Which of 12 crystals of 5 elements has a degree of spin polarisation near the Fermi level of 99.9 %, within 3.0 %? The degree of spin polarisation near the Fermi level is calculated with PBEsol in VASP, one candidate at a time. Earlier calculations give the mean nearest-neighbour distance for each candidate, as listed below.

| candidate | structure | mean nearest-neighbour distance (Å) |
|---|---|---|
| SrCaRuSnO6 | P4mm | 2.102 |
| Ba2Co2S2OF2 | I4/mmm | 2.383 |
| Al5CoCuPt2Ir | Pm | 2.537 |
| KLaZrRuO6 | F-43m | 2.136 |
| MgCuGeSnO6 | R3 | 1.957 |
| Ti2MnAl2FePd2 | P-4m2 | 2.588 |
| Ti2MnAl2FeNi2 | P-4m2 | 2.510 |
| BaSrZrVO6 | F-43m | 2.123 |
| BaYMnCuO5 | P4mm | 2.054 |
| SrZrVPbO6 | F-43m | 2.109 |
| ZrRuSnPbO6 | Imm2 | 2.086 |
| Ti2MnAl2FeCu2 | P-4m2 | 2.540 |

In crystals of 5 elements, as earlier results show, the degree of spin polarisation near the Fermi level mostly falls as the mean nearest-neighbour distance rises: a larger mean nearest-neighbour distance goes with a lower degree of spin polarisation near the Fermi level. This guides the search.

KLaZrRuO6 is calculated first. The result is 69.6 %. Too low. The search moves to a smaller mean nearest-neighbour distance and takes MgCuGeSnO6 (1.957 Å). Its result is 100.0 %. That matches the target of 99.9 %, so this is the crystal sought. The search stops here.